## A search over pressure for a given minimum direct gap in Si3GeO8 (P-4m2)

We want to find the pressure at which Si3GeO8 (P-4m2) has a minimum direct gap of 6.955 eV, within 0.020 eV. The runs are done with HSE06@PBE, using GPAW. The crystal structures were relaxed beforehand with PBE. The calculations are limited to a fixed set of settings, namely 0, 3, 6 and 9 GPa, and no values in between are available.

The first run, at 0 GPa, gives 6.575 eV. The first run used a setting at one end of the available range, and its value came out too low. Only settings on one side remain, so the next run uses 3 GPa. It gives 6.742 eV. A straight line through the last two runs reaches the target at about 6.8 GPa. The nearest available setting is 6 GPa, and it gives 6.869 eV. A linear estimate from the last two runs puts the target at roughly 8.0 GPa. The nearest setting is 9 GPa, which gives 6.968 eV. The result is close enough to the target of 6.955 eV, and no further runs are needed.